Finding the biaxial strain in the (0001) plane that gives CaCN2 (R-3m) a target strain normal to the plane

Calculations with r2SCAN in VASP are used to find at which biaxial strain in the (0001) plane the strain normal to the plane of CaCN2 (R-3m) comes to −0.48 %, within 0.05 %. Runs are possible only at -1, -0.5, +0.5 and +1 %.

We start at +0.5 %. The result is −0.26 %.

The value so far is too high. Since a crystal that is stretched in a plane usually gets thinner across it, the next setting is +1 %. It gives −0.51 %.

The target is met within the tolerance, and the search is complete.

An interpolation between runs puts the exact value of −0.48 % at about +0.940 %.